The question is which of 11 crystals that contain cadmium reaches a volume per atom of 22.75 Å³, within 0.70 Å³. Candidates are calculated one after another using MACE-MPA-0 in MACE 0.3.16.

The table gives the mean atomic mass of each candidate, known in advance.

| candidate | structure | mean atomic mass (u) |
|---|---|---|
| Cs2CdFeC6N6 | Fm-3m | 36.9 |
| CdPb2Te3 | P-3m1 | 151.6 |
| Mg2Cd2TeS3 | P3m1 | 62.2 |
| MgCd4O5 | R-3m | 55.4 |
| CdGeO3 | R-3c | 46.6 |
| HfCdCu2S4 | I-42m | 68.3 |
| ZnCdTeSe | I-4m2 | 96.1 |
| Cr4CdFeS8 | F-43m | 45.2 |
| BeCdSeS | P3m1 | 58.1 |
| ZnCd3O4 | Pm-3m | 58.3 |
| Cd7Sb | P4/mmm | 113.6 |

Among crystals that contain cadmium, a higher mean atomic mass has mostly gone with a larger volume per atom in earlier results, so that guides which candidate to try. A first calculation for CdGeO3 gives 10.76 Å³. Since the value is too low, ZnCdTeSe is tried next for its higher mean atomic mass of 96.1 u. It gives 29.93 Å³. Following a straight line through the last two results, a mean atomic mass of about 77.6 u should fit. HfCdCu2S4, with 68.3 u, is the nearest remaining and gives 21.79 Å³. HfCdCu2S4 gave the closest result, 21.79 Å³. By the rule guiding the search and the results so far, the wanted crystal needs its mean atomic mass between 68.3 u and 96.1 u. No untried candidate is in that window, so the search stops after three runs.